We want the strain along [100] under uniaxial stress that brings the density of Mn3FeNiPd3 (Imm2) to 9.139 g/cm³, give or take 0.009 g/cm³. Calculations with PBEsol, run in the unnamed plane-wave code, are used to find it. Worth bearing in mind that runs are limited to -3, -1.5, 0, +1.5 and +3 %.

Starting at 0 %, the result is 9.233 g/cm³. +3 % was chosen next because stretching a crystal usually lowers its density and the last value was too high. It comes out at 9.142 g/cm³. Inside the tolerance, so no further runs are needed. Two runs in all.